In this example, the question is which of 12 crystals that contain tin has a Debye temperature of 208.91 K, within 20.00 K. We calculate the Debye temperature for one candidate at a time, using SevenNet-0 in SevenNet 0.13.0. To guide the choice, the table below gives the known mean atomic mass for every candidate.

| candidate | structure | mean atomic mass (u) |
|---|---|---|
| TiSnS4 | Imma | 49.1 |
| SiGe2SnO8 | Cmmm | 35.0 |
| ZrGe2SnO8 | Cmmm | 40.3 |
| Ge11Sn | Cm | 76.5 |
| Si5Ge3SnC3 | Cm | 42.8 |
| Si5Ge6Sn | Pmm2 | 57.9 |
| TiSn3Te8 | R-3m | 118.7 |
| BaCaSn2O6 | P4/mmm | 51.1 |
| Si2Sn2C | R3m | 61.1 |
| Li2SnF6 | P-31m | 27.4 |
| CeSnO4 | C2/c | 53.8 |
| CaCuAuSn2 | P-1 | 107.6 |

Since earlier results for crystals that contain tin show that a higher mean atomic mass mostly comes with a lower Debye temperature, the mean atomic mass gives us a hint about where to look.

We begin with CaCuAuSn2. Its calculated Debye temperature is 131.70 K. This is too low, so a crystal with a lower mean atomic mass is taken next: Ge11Sn, with 76.5 u. It gives 161.01 K. Because the result is too low, we choose Si2Sn2C, whose mean atomic mass of 61.1 u is lower. Its result is 214.12 K. That value is close enough to the target of 208.91 K, and this crystal is the one the search was after. It took three runs.